Using CP2K and PBE, the formation energy of 8 crystals of four elements is calculated candidate by candidate until one reaches -0.99 eV/atom within 0.05 eV/atom. We start from the mean atomic mass, which is known for all candidates:

| candidate | structure | mean atomic mass (u) |
|---|---|---|
| ZrTi2MoC4 | P2/m | 41 |
| Sr2TiNbO6 | I4/m | 41 |
| Ge3TeSeS | Cm | 76 |
| In7Sb3As3P | Imm2 | 102 |
| Cu2Ru2SbAs | P4mm | 88 |
| Ca4LiGaAs4 | Cm | 54 |
| Zr3Hf3SiN7 | I4mm | 67 |
| Ni3PdPt2Si3 | Amm2 | 84 |

Since earlier results for crystals of four elements show that a higher mean atomic mass mostly comes with a higher formation energy, the mean atomic mass serves as a guide.

To start, we take Ge3TeSeS, which gives -0.22 eV/atom. Too high, then. Next is Ca4LiGaAs4, whose mean atomic mass of 54 u is lower, and it yields -0.99 eV/atom. With this crystal the search ends after two runs.